PET-MAD-S 1.6 calculations in UPET 0.3.1 are used to find the biaxial strain in its plane at which GaTlS2 (single layer) has a film height of 4.898 Å, to within 0.008 Å. Calculations can be done at -1, 0, +1 and +2 % only.

First run at +2 %: 4.874 Å.

With the first run at one end of the range and its value too low, there is only one direction left to search. 0 % comes next and yields 4.949 Å.

On a straight line through the last two runs, the target falls at about +1.4 %. The run at +1 %, closest to that, gives 4.912 Å.

The target of 4.898 Å falls between the results of two adjacent settings, +1 % and +2 %. Both miss the tolerance, so the search stops without a match. The best available is +1 % at 4.912 Å. A linear estimate places the target at about +1.4 %.